Runs with MACE-MPA-0 in MACE were carried out on K2TaNbO6 (P4/mmm) to find the pressure that gives a volume per atom of 12.25 Å³, within 0.05 Å³. For this question, results can be obtained at 0, 5, 10 and 15 GPa only.

A first run was made at 0 GPa, giving 13.22 Å³.
The value obtained so far is too high. Since pressure lowers the volume per atom, the next run is made with 5 GPa, which gives 12.85 Å³.
A linear estimate from the last two runs places the target near 13.1 GPa. The closest available setting is 15 GPa, where 12.25 Å³ was obtained.
This agrees with the target of 12.25 Å³ within the tolerance. The search is therefore completed, after three runs.

The table below lists every run described above, in chronological order.

```
pressure (GPa),volume per atom (Å³)
0,13.22
5,12.85
15,12.25
```